The task was to find the strain along [001] under uniaxial stress that brought the band gap of GeO2 (rutile) to 1.37 eV, within 0.02 eV. Calculations were done with LDA in Quantum ESPRESSO 7.5. Before these calculations, the crystal structures were relaxed with PBEsol. Only the settings -1.5, -0.75, 0, +0.75 and +1.5 % were accessible to the calculations.

At 0 %, the first result was 1.52 eV.

The result exceeded the target. To find the direction, a second run followed at +1.5 %, which gave 1.37 eV.

This was within the tolerance, and the search ended after two runs.